Controlling the lattice parameter a of Rh (fcc) with the share of Rh replaced by Co: a worked exercise

We want the share of Rh replaced by Co at which Rh (fcc) has a lattice parameter a of 3.6305 Å. A deviation of up to 0.0200 Å is acceptable. The calculations use PBE in GPAW 26.7.0. Only the settings 0, 25, 75 and 100 % are available for the calculations.

Step 1: run at 0 %. The value is 3.8400 Å.

The first setting lies at the end of the range. Its value is too high. So the search continues on the one side that is left, with 25 %. This gives 3.7872 Å.

From the last two points, a straight line predicts the target at roughly 99 %. We choose 100 %, which is closest. The result is 3.5264 Å.

A straight line through the last two runs reaches the target at about 70 %. The nearest available setting is 75 %. It gives 3.6338 Å.

That is close enough to 3.6305 Å. No further run is needed.